At which strain along [010] under uniaxial stress does the volume per atom of GaIn3Sb4 (Amm2) reach 33.609 Å³, within 0.020 Å³? This is answered with PBEsol calculations in VASP. The available settings are limited to 0, +1.2, +2.4 and +3.6 %.

The first run, at 0 %, gives 33.116 Å³. Stretching a crystal usually gives it more volume. With the value too low, the next run uses +1.2 % and gives 33.295 Å³. The last two runs, joined by a straight line, put the target near +3.3 %. The run at +3.6 %, the closest setting available, gives 33.615 Å³. The target is 33.609 Å³, and this result is within tolerance. The search ends after three runs.